# Finding the biaxial strain in the (0001) plane at which AlCuAsCl (R3m) reaches a wanted volume per atom

Here I determine the biaxial strain in the (0001) plane at which AlCuAsCl (R3m) reaches a volume per atom of 21.60 Å³, within 0.07 Å³, by calculation with PBEsol+U in VASP. For the calculations, I am limited to -2.4, -1.2, 0, +1.2 and +2.4 %.

The first run, at 0 %, gives 21.29 Å³. +1.2 % is the next setting I try, because the value is too low and stretching a crystal usually gives it more volume. It yields 21.64 Å³. That is close enough to the target of 21.60 Å³, and I stop.